The 12 crystals that contain strontium are searched for an effective hole mass of 1.248 mₑ, within 0.030 mₑ, by calculating one candidate at a time with PBE in VASP 6.6.1. All calculations use structures relaxed earlier with PBEsol. Earlier calculations provide the band gap of every candidate, listed below.

```json
[
  {"candidate": "Sr3P2O8", "structure": "R-3m", "band gap (eV)": 5.7},
  {"candidate": "BaSr4Ta2Nb2O15", "structure": "P3m1", "band gap (eV)": 3.2},
  {"candidate": "Sr2ZrPbO6", "structure": "Fm-3m", "band gap (eV)": 2.8},
  {"candidate": "Sr5Ta2Nb2O15", "structure": "P-3m1", "band gap (eV)": 3.2},
  {"candidate": "Ba2Sr3Ta2Nb2O15", "structure": "P3m1", "band gap (eV)": 3.2},
  {"candidate": "BaSrCd4P4", "structure": "C2/m", "band gap (eV)": 0.9},
  {"candidate": "BaSrHf2O6", "structure": "Amm2", "band gap (eV)": 2.9},
  {"candidate": "SrCaO2", "structure": "Pnma", "band gap (eV)": 3.2},
  {"candidate": "SrTi2PbO6", "structure": "Amm2", "band gap (eV)": 1.7},
  {"candidate": "SrCaMg2O8", "structure": "P-1", "band gap (eV)": 3.1},
  {"candidate": "Sr2HfTiO6", "structure": "P4/m", "band gap (eV)": 2.4},
  {"candidate": "SrSnS3", "structure": "Pnma", "band gap (eV)": 0.8}
]
```

The choice is guided by earlier results for crystals that contain strontium: where the band gap is larger, the effective hole mass is mostly larger as well.

The first candidate is SrTi2PbO6, with an effective hole mass of 0.642 mₑ. To bring the value up, BaSr4Ta2Nb2O15 with a larger band gap (3.2 eV) is calculated next: 1.458 mₑ. The last two results, joined by a straight line, reach the target at a band gap of about 2.8 eV. Of the remaining crystals, Sr2ZrPbO6 with 2.8 eV is closest. It gives 1.268 mₑ. With the result inside the tolerance of the target, this crystal is the one sought. The search took three runs.